# Search for a specific effective hole mass among crystals that contain hafnium

To find an effective hole mass of 1.118 mₑ, within 0.070 mₑ, among 11 crystals that contain hafnium, I ran r2SCAN calculations in VASP for one candidate after another. Before these calculations, the structures were relaxed with a different method, PBEsol.

The table below gives the minimum direct gap of the candidates, taken from earlier calculations.

| candidate | structure | minimum direct gap (eV) |
|---|---|---|
| HfSiO4 | I4_1/amd | 6.43 |
| HfSi5C6 | P3m1 | 1.60 |
| ZrHfSi2S8 | I-4m2 | 2.19 |
| HfTiPb2O6 | Amm2 | 2.65 |
| Zr2HfTiO8 | R-3m | 2.44 |
| SrHf2PbO6 | Amm2 | 4.02 |
| ZrHfGe2O8 | I-4m2 | 4.94 |
| HfTiSn2O6 | P4/mmm | 1.38 |
| SrHfTiPbO6 | Pmm2 | 3.37 |
| KHf2BiO6 | Amm2 | 4.42 |
| HfSi2SnO8 | Pm | 3.03 |

As a guide, earlier results for crystals that contain hafnium suggest that a larger minimum direct gap usually goes with a larger effective hole mass, and candidates are chosen on that basis.

1. The calculation for SrHfTiPbO6, the first candidate, gives 0.557 mₑ.
2. That is too low, so the next candidate should have a larger minimum direct gap: ZrHfGe2O8, at 4.94 eV. It gave 2.422 mₑ.
3. Draw a straight line through the last two points. It reaches the target at a minimum direct gap of roughly 3.84 eV. SrHf2PbO6, at 4.02 eV, is the closest match left. It gives 0.677 mₑ.
4. A linear estimate from the last two points places the target near a minimum direct gap of 4.25 eV. The closest remaining candidate is KHf2BiO6, at 4.42 eV, which yielded 1.753 mₑ.

I have to report that the search did not turn up the crystal. From the data collected so far, and following the selection rule, its minimum direct gap ought to lie between 4.02 eV and 4.42 eV. No candidate that has not yet been tried sits in that window. For reference, the closest result was 0.677 mₑ for SrHf2PbO6.